For ZnSbAsO (P4/nmm), the aim is to find the pressure at which the lattice parameter c comes to 8.7759 Å, within 0.0300 Å, using r2SCAN calculations in VASP 6.6.1. Within this work, runs are possible at 0, 3, 6 and 12 GPa and at no other settings.

The first run, at 0 GPa, gives 8.9822 Å.

It is known that pressure usually shortens the lattice parameters. With the present value too high, the next run therefore uses 6 GPa, which yields 8.7072 Å.

Between 0 GPa and 6 GPa the target must be reached, so a run is made at 3 GPa, giving 8.8347 Å.

The search ends without a match. Between 3 GPa and 6 GPa, which are neighbours among the available settings, the result passes the target of 8.7759 Å, yet both values stay outside the tolerance. Of the two, 3 GPa comes closest, at 8.8347 Å, and linear interpolation places the target near 4.4 GPa.

The table below lists all runs described above, in the order in which they were carried out.

```
pressure (GPa),c (Å)
0,8.9822
6,8.7072
3,8.8347
```